# Finding the biaxial strain in the (001) plane that gives Ta2NbWO8 (C2/m) a chosen in-plane stress

In this part I wanted to find out at which biaxial strain in the (001) plane the in-plane stress of Ta2NbWO8 (C2/m) reaches 2.9 GPa, within 0.7 GPa. To answer this I ran calculations with PBE in SIESTA 5.4.2. The settings available to me were -2.4, -1.2, +1.2 and +2.4 %, and no others.

I started at -1.2 % and got -3.4 GPa.
The value so far was too low. Since more stretching needs more tensile stress, I moved to +2.4 %, which gave 6.0 GPa.
A straight line through the last two runs reaches the target at about +1.2 %. The nearest setting I could use was +1.2 %, and it gave 3.1 GPa.
That is close enough to the target of 2.9 GPa, and the search ended after three runs.